# Finding the biaxial strain in the (0001) plane at which Al3Ga4P7 (R3m) has a given minimum direct gap

The task is to find the biaxial strain in the (0001) plane at which Al3Ga4P7 (R3m) has a minimum direct gap of 1.542 eV. A deviation of 0.030 eV is allowed. Each run is a calculation with AM05, done in VASP. Structure relaxation was done earlier, with PBE. Only the following settings can be computed: -1, 0, +1 and +2 %.

At 0 %, the first calculation gives 1.716 eV.
We are too high, but one run cannot show the way. The next run is at +1 %. It gives 1.539 eV.
Done. The setting +1 % gives 1.539 eV, which meets the target of 1.542 eV.
For exactly 1.542 eV, interpolation between the runs gives about +0.98 %.